Here we search for the pressure that gives Hf3Si3N8 (Imm2) a lattice parameter c of 8.6173 Å, within 0.0100 Å, using LDA in VASP. The choice is limited to 0, 4, 8 and 16 GPa, the only settings at which runs can be made.

Start with 4 GPa: the result is 8.6896 Å.

The value is too high. Since pressure usually shortens the lattice parameters, the next setting to try is 16 GPa, which gives 8.4844 Å.

From the last two runs, a linear estimate puts the target at about 8.2 GPa. At 8 GPa, the nearest available setting, the result is 8.6181 Å.

This is within the tolerance, so the search stops here.